### What biaxial strain in the (010) plane brings the mean nearest-neighbour distance of Ti2TaMoSe8 (Pmm2) to a target value

Using rev-vdW-DF2 in VASP, I searched for the biaxial strain in the (010) plane at which Ti2TaMoSe8 (Pmm2) has a mean nearest-neighbour distance of 2.558 Å, within 0.002 Å. As for the grid, it covers -2.4, -1.2, 0, +1.2 and +2.4 % and nothing in between, since no other settings could be run.

Starting at 0 %, the result is 2.566 Å. Given that stretching a crystal usually moves its atoms apart and that the result is too high, -1.2 % is next. That run returned 2.557 Å.

Close enough: the result is within tolerance, and two runs were needed in total. By interpolation between the runs, the setting for exactly 2.558 Å is near -1.07 %.